To settle which biaxial strain in the (001) plane yields a minimum optical phonon frequency of 78 cm⁻¹ for KPH2SO3 (Cm), within 1 cm⁻¹, a series of PBEsol calculations was run in VASP. Runs are available at 0, +1, +2 and +3 % and at no other settings.

To begin with, a run at 0 % gives 83 cm⁻¹. The search began at the edge of the range, where the result turned out too high. That narrowed the options to settings on one side only, and the following run, with +1 %, gives 78 cm⁻¹. This is within the tolerance of the target value, so no further runs are needed.